Finding the biaxial strain in the (0001) plane at which TiWN2 (P-6m2) reaches a target density

At which biaxial strain in the (0001) plane does the density of TiWN2 (P-6m2) come to 10.611 g/cm³, within 0.020 g/cm³? This was determined from PBE calculations in CP2K. Only the settings -1, 0, +1 and +2 % are accessible in the present set of runs.

We started at 0 %, which gives 10.909 g/cm³. At this stage the result was too high. It is known that stretching a crystal usually lowers its density, so +1 % was chosen next, giving 10.759 g/cm³. The linear estimate from the last two runs is about +2.0 %. Choosing the nearest setting, +2 %, gives 10.615 g/cm³. Since this result is within the tolerance, no further runs were needed. In total, the search took three runs.